## Lattice parameter c of Zn2CdHg3O6 (P3m1) as a function of pressure

The question considered here is at which pressure the lattice parameter c of Zn2CdHg3O6 (P3m1) reaches 18.07 Å, to within 0.01 Å. It is answered by calculations with PBEsol in Quantum ESPRESSO 7.5. It should be understood that results can be obtained solely at 0, 3, 6, 9 and 12 GPa.

A first calculation at 0 GPa yields 18.02 Å.

The search began at a setting at the edge of the range, where the value proved too low. This leaves settings on a single side, of which 3 GPa comes next. Its result is 18.06 Å.

The result is thus close enough to the target, and the search is complete after two runs.